# Finding a crystal with a chosen maximum zone-centre phonon frequency without LO shift among crystals of three elements

Among 14 crystals of three elements, one with a maximum zone-centre phonon frequency without LO shift of 403.6 cm⁻¹ is wanted, to within 20.0 cm⁻¹. The maximum zone-centre phonon frequency without LO shift is obtained for each candidate in turn with MACE-MPA-0, using MACE.

Each candidate is listed below together with its mean atomic mass, which is already known.

```
candidate  structure  mean atomic mass (u)
Li3InB         Pm-3m                  29.3
CaZn3O4         P3m1                  37.5
Y2ZrO5          Pnma                  43.6
Al3Ga4As7         Cm                  63.2
Ca3GaO         Pm-3m                  41.2
Mg4Se3O          R3m                  43.8
TiTaO4         P-4m2                  48.8
ZrTa3Si4      Cmc2_1                  93.3
AlCoAg2      Heusler                  75.4
Li4TiNb3       Im-3m                  44.3
Pt6SiGe2         P-6                 149.3
Ti2WGe6         C222                  79.5
LaYO3          P-3m1                  55.2
Pt2SiGe       Pmn2_1                 122.7
```

In earlier results for crystals of three elements, a lower maximum zone-centre phonon frequency without LO shift was mostly found where the mean atomic mass was higher. This relation, limited to crystals of three elements, is used to select candidates. The search starts with TiTaO4, which gives 608.6 cm⁻¹. Since the result exceeds the target, ZrTa3Si4 is chosen next for its higher mean atomic mass of 93.3 u. Its value is 440.9 cm⁻¹. The value is too high. A crystal with a higher mean atomic mass is taken next, Pt2SiGe (122.7 u), and gives 354.9 cm⁻¹. The search ends here without a result. By the rule applied and the data gathered, the mean atomic mass of the wanted crystal ought to lie between 93.3 u and 122.7 u. No remaining candidate has a value in this window. The closest approach was 440.9 cm⁻¹, for ZrTa3Si4.